**Controlling the density of TaSe2 (P6_3/mmc) with the biaxial strain in the (0001) plane**

The question here is at which biaxial strain in the (0001) plane the density of TaSe2 (P6_3/mmc) comes to 9.168 g/cm³, to within 0.030 g/cm³. Calculations with PBE+D3(BJ) in VASP 6.6.1 are used to find it. The settings open to us are limited to -3.6, -2.4, -1.2 and 0 %, so only these can be considered.

The first run, at 0 %, gives 8.979 g/cm³. The result is too low. Physics helps with the next choice here: stretching a crystal usually lowers its density. Following this, we move to -2.4 %, which gives 9.335 g/cm³. A straight line through the last two runs reaches the target at about -1.3 %. The nearest setting available is -1.2 %, which gives 9.152 g/cm³. This is within the tolerance, so the search ends here.